We have 8 crystals that contain tin, and we want to find one with a Young's modulus of 129.9 GPa, within 4.0 GPa. The Young's modulus is calculated with SevenNet-l3i5 in SevenNet, one candidate at a time. Earlier calculations give us the mean nearest-neighbour distance of every candidate. These values are collected in the following table.

```
candidate           mean nearest-neighbour distance (Å)
CdSnSeS (R3m)                                     2.847
MnSnO3 (R32)                                      2.107
Cu2AgAuSn4 (P3m1)                                 2.682
In2NiPdSn4 (P-3m1)                                2.716
Si3SnC2 (P321)                                    1.908
Ni5CuSn6 (P-3m1)                                  2.567
Zn2SnTeSe2 (P-3m1)                                2.778
Si5Sn7 (P3m1)                                     2.628
```

Earlier calculations on crystals that contain tin show a trend that guides our choice: crystals of this kind with a larger mean nearest-neighbour distance mostly have a lower Young's modulus. First we take Si5Sn7, for which the Young's modulus is 41.6 GPa. Since the value is too low, a crystal with a smaller mean nearest-neighbour distance is chosen next. This is Si3SnC2, with 1.908 Å, and it gives 134.9 GPa. The result is above the target. Moving to a larger mean nearest-neighbour distance leads to MnSnO3, whose mean nearest-neighbour distance is 2.107 Å. The calculation gives 129.1 GPa. That is within the tolerance, which means we have found the crystal we wanted.